**Crystals of space group R-3m: search by maximum zone-centre phonon frequency without LO shift**

We search 11 crystals of space group R-3m for a maximum zone-centre phonon frequency without LO shift of 272.7 cm⁻¹ within 20.0 cm⁻¹, running SevenNet-l3i5 in SevenNet for one candidate after another. For all candidates, the mean atomic mass is known in advance:

| candidate | mean atomic mass (u) |
|---|---|
| Nb2CO | 53.46 |
| Gd2PSe | 106.11 |
| InAuSe2 | 117.43 |
| Ta4CrC5 | 83.59 |
| Mn2Ni4AuSi | 71.21 |
| GaCuF4 | 34.88 |
| Mn2Co4HgGe | 77.35 |
| KN3 | 20.28 |
| Co2Cu3 | 61.70 |
| CaLi2Mn3O8 | 24.77 |
| Sb | 121.76 |

Previous results for crystals of space group R-3m show mean atomic mass and maximum zone-centre phonon frequency without LO shift moving in opposite directions in most cases, with a higher mean atomic mass usually paired with a lower maximum zone-centre phonon frequency without LO shift. This guides the selection. First, Nb2CO is calculated, giving a maximum zone-centre phonon frequency without LO shift of 677.6 cm⁻¹. Since the value is too high, we choose Mn2Co4HgGe, whose mean atomic mass is higher at 77.35 u. The result is 284.9 cm⁻¹. The search therefore ends here, with this crystal as the one sought.